The target is a maximum atomic spin moment of 3.994 μB, within 0.100 μB, and the candidates are 12 films that contain platinum. Calculations with r2SCAN in the unnamed code are run for one candidate after another. The crystal structures used here were relaxed beforehand with PBEsol. The following table gives the density of states near the Fermi level of the candidates, as obtained in earlier calculations.

```
candidate,crystal structure,film,DOS within 0.2 eV of the Fermi level (states/eV per atom)
Mn2PtIr(001),C2/m,4.3 Å,0.8
MnFeNiPt(110),P4mm,11.4 Å,0.6
Ni6CuPt(111),–,"8 Å, Pt at the surface",0.9
MnPt3(111),Cu3Au type,20.1 Å,0.7
CoCuPt2(110),Pmmm,8.6 Å,0.7
CoNiPtRu(110),P4mm,5.6 Å,1.1
Ni4Cu2Pt3(001),–,"12 Å, Cu at the surface",1.0
Mn5Pd3Pt2Ge5(10-10),–,"10 Å, Pt at the surface",0.3
MnCo2Ni2Pt2W(110),–,"8 Å, W at the surface",0.7
NiPt3(001),C2/c,8.9 Å,1.0
Ti2Co3Pt3(111),–,"8 Å, Pt at the surface",0.7
Fe2Ni3Pt3(111),–,"8 Å, Pt at the surface",0.5
```

For films that contain platinum, earlier results indicate that the maximum atomic spin moment is mostly smaller where the density of states near the Fermi level is higher. The search uses this to decide which candidate to try. The first crystal to be calculated is Ni4Cu2Pt3(001), and the result is 0.893 μB. The last result falls short of the target, so Fe2Ni3Pt3(111) is calculated next, with a lower density of states near the Fermi level of 0.5 states/eV per atom. It gives 3.201 μB. From the last two points, a straight line predicts a density of states near the Fermi level of roughly 0.3 states/eV per atom. The nearest remaining crystal is Mn5Pd3Pt2Ge5(10-10), with 0.3 states/eV per atom. It yields 3.981 μB. This value matches 3.994 μB within the tolerance, so this crystal is the one that was looked for.